Suppose we need a band gap of 4.3 eV, within 0.2 eV, and have 12 crystals of three elements to choose from. Using HSEsol in VASP, we calculate the band gap of one candidate after another. The structures used here come from an earlier relaxation with PBEsol, a different method. Here are the candidates with their known mean atomic mass:

\begin{tabular}{lr}
\hline
candidate & mean atomic mass (u) \\
\hline
HfGeO4 (P-42\_1m) & 53 \\
Pb2TeS (Pm) & 144 \\
VWO5 (Pmc2\_1) & 45 \\
HfPtSi (Pnma) & 134 \\
AlBAs2 (P-4m2) & 47 \\
KLiS (P4/nmm) & 26 \\
HfSiO4 (I4\_1/amd) & 45 \\
Sr2SO (P4/mmm) & 56 \\
LiTaO3 (R3c) & 47 \\
MnCrTe2 (Pmma) & 91 \\
SnSiO4 (Cmmm) & 35 \\
Ca2PI (R-3m) & 60 \\
\hline
\end{tabular}

For crystals of three elements, earlier results suggest that the band gap is mostly smaller when the mean atomic mass is higher. We let this guide the search. The first candidate is HfPtSi, with a band gap of 0.0 eV. That is too low, so the next crystal should have a lower mean atomic mass: Sr2SO, with 56 u. It gives 3.3 eV. From the last two results, a linear estimate gives a mean atomic mass of about 32 u. We take SnSiO4, the nearest remaining crystal at 35 u, and get 4.0 eV. The last two results give a linear estimate of about 26 u for the mean atomic mass. Of the remaining crystals, KLiS, at 26 u, is nearest, and it gives 4.2 eV. This crystal meets the target within the tolerance, and the search ends after four runs.